Finding a target band gap among crystals of 5 elements

Which of 13 crystals of 5 elements has a band gap of 1.94 eV, within 0.20 eV? To find out, the band gap is calculated with SCAN in VASP for one candidate at a time. The atomic positions and cell shapes had already been relaxed with r2SCAN before the present calculations.

The known values of the mean atomic mass for all candidates are collected in the table below.

```
candidate	structure	mean atomic mass (u)
ZrHfTi2Si3Ge	Pm	65.3
ScHfVW2Mo	Cm	123.0
AlB3AsPN2	Cm	24.2
Al2In4B2Sb3As5	Amm2	79.7
Zr2HfMoC2N2	Cm	63.6
Rb2KAsCl5F	I4mm	48.1
Sc3GaIn2As2N8	Pm	43.5
YScAlInN4	Cm	41.5
LaTiAlPbO6	P4_2/mmc	51.7
K2Na2IClO	I4mm	43.2
BaSrZrHfO6	F-43m	59.1
BaSrZrPbO6	F-43m	61.9
KBe2BH2O3	R32	13.1
```

The search is guided by a trend seen in earlier results for crystals of 5 elements, namely that those with a higher mean atomic mass mostly have a smaller band gap. The search opens with ScHfVW2Mo, which gives 0.00 eV. We are below the target, so a crystal with a lower mean atomic mass comes next. For ZrHfTi2Si3Ge, with 65.3 u, the value is 0.00 eV. The result lies below the target, and we therefore turn to a crystal with a lower mean atomic mass: YScAlInN4, whose mean atomic mass is 41.5 u. It gives 1.85 eV. Since the result falls within the tolerance, the search ends with this crystal.